At which pressure does the density of TlReS4 (I4_1/amd) reach 4.73 g/cm³, within 0.06 g/cm³? PBE calculations in VASP 6.6.1 are used to find out. Runs are available only at 0, 1, 2 and 3 GPa.

We begin at 0 GPa and obtain 4.55 g/cm³. Because pressure raises the density, a value that is too low calls for a move toward 2 GPa. That run gives 5.06 g/cm³. A linear estimate from the last two runs puts the target near 0.7 GPa. The closest setting available is 1 GPa, and it yields 4.85 g/cm³. The search ends without a match. Results for 0 GPa and 1 GPa, adjacent settings, lie on either side of 4.73 g/cm³, both outside the tolerance. The nearest is 1 GPa at 4.85 g/cm³. Interpolating linearly gives about 0.6 GPa.